We look for the biaxial strain in the (001) plane at which the in-plane stress of SnSeS (Cm) equals -1.6 GPa, allowing a tolerance of 0.2 GPa. The answer comes from calculations with PBE+D3(BJ) in VASP. Keep in mind that runs exist only for -2, -1, +1 and +2 %, so the answer must be one of these settings.

The first run, at -1 %, gives -0.8 GPa.

Because more stretching needs more tensile stress, a result that is too high tells us which side to search on. The next run uses -2 % and gives -1.7 GPa.

This is within the tolerance, so the search ends here.